From 13 crystals of space group P4/mmm, a crystal with a mean nearest-neighbour distance of 2.98 Å, within 0.03 Å, was sought. Each candidate was calculated individually with PET-OMat-S in UPET.

The search was guided by the known mean atomic mass of each candidate, given in the table below.

```
candidate   mean atomic mass (u)
Mn6ZnAgC2                  52.69
CsCaLiF4                   36.56
La3MnAl2O9                 44.64
SrCaTi2O6                  31.94
TaCo6W                     89.80
Cd2SeS                     83.96
Al2CuRh                    55.10
NiAg                       83.28
Pr2MgSnO6                  52.08
ScTi2BiO6                  44.57
Mn2ZnCu                    59.70
TiCrN2                     31.97
HgZnTe2                   130.29
```

For crystals of space group P4/mmm, previous results indicated that a higher mean atomic mass was mostly accompanied by a larger mean nearest-neighbour distance. This trend was used to choose the next candidate. The search began with La3MnAl2O9, which gave 2.07 Å. As the last result was too low, the search moved to a higher mean atomic mass and took HgZnTe2 (130.29 u), giving 2.99 Å. This crystal met the requirement, and the search ended after two runs.